Finding the strain along [110] under uniaxial stress that gives BaSn2PbO6 (P4/mmm) a chosen density

The task is to find the strain along [110] under uniaxial stress at which BaSn2PbO6 (P4/mmm) has a density of 7.856 g/cm³, within 0.008 g/cm³, using PBE in VASP. The choice is limited to -3, -2, -1 and 0 %, since runs are possible only there.

The first run, at 0 %, gives 7.833 g/cm³. −2 % comes next and gives 7.911 g/cm³. It was chosen because the value so far is too low and stretching a crystal usually lowers its density. The last two runs, joined by a straight line, point to about −0.6 %. At −1 %, the nearest available setting, the value is 7.872 g/cm³. Between −1 % and 0 % no further setting exists, although the target of 7.856 g/cm³ falls between their results. Neither is close enough. −1 % comes closest, at 7.872 g/cm³, and a straight line through both results reaches the target at roughly −0.6 %.